The task: find the biaxial strain in the (001) plane at which AlF3 (ReO3 type) has a minimum direct gap of 12.99 eV, within 0.03 eV. We calculate with G0W0@PBE in VASP. The structures come from an earlier relaxation with r2SCAN. We treat the settings as a discrete list: -2, -1, 0, +1 and +2 %. A run at any value outside this list is not possible.

A first calculation at −1 % gives 13.48 eV.
That is too high, and one run does not show which way to go, so we try +1 %. It gives 13.19 eV.
The last two runs, joined by a straight line, put the target at about +2.4 %. We take +2 % as the nearest setting and find 13.00 eV.
With this value inside the tolerance, the search is complete after three runs.